### Finding a crystal with a given change in volume per atom among indium-doped crystals

The target is a change in volume per atom of 1.1 %, with a tolerance of 0.1 %, and the candidates are 11 indium-doped crystals. Their change in volume per atom is calculated one by one with PBE in VASP.

Earlier calculations provide the distance to the site's neighbours of each candidate, and the table below summarises them.

| candidate | crystal structure | defect | mean distance to neighbours (Å) |
|---|---|---|---|
| Rh3IrO8 | C2/m | In-doped, cell of 24 atoms | 2.121 |
| Si3Ge3N8 | R3 | In-doped, cell of 28 atoms | 2.077 |
| Si2GeN4 | Imma | In-doped, cell of 28 atoms | 2.136 |
| HfSnO4 | Pmn2_1 | In-doped, cell of 24 atoms | 2.174 |
| HfSiGe2O8 | Pmmm | In-doped, cell of 36 atoms | 2.139 |
| GeSn2Te2Se | P3m1 | In-doped, cell of 24 atoms | 3.210 |
| Al2Ga2GeO8 | C2/m | In-doped, cell of 26 atoms | 2.159 |
| Ba2ZrPbO6 | P4/mmm | In-doped, cell of 40 atoms | 2.169 |
| Al3GaAs3P | R3m | In-doped, cell of 32 atoms | 2.578 |
| CdZnS2 | P3m1 | In-doped, cell of 32 atoms | 2.547 |
| Zn2HgSn3P6 | P-4m2 | In-doped, cell of 24 atoms | 2.566 |

For indium-doped crystals, it is known from earlier results that the distance to the site's neighbours and the change in volume per atom mostly move in opposite directions: those with a larger distance to the site's neighbours tend to have a smaller change in volume per atom. This served as a guide in choosing.

The first calculation is made for In-doped HfSnO4 and gives 1.6 %. As this is above the target, the next candidate is In-doped CdZnS2, whose distance to the site's neighbours of 2.547 Å is larger. Its calculation yields 1.1 %. This crystal is therefore the one that was sought, found after two runs.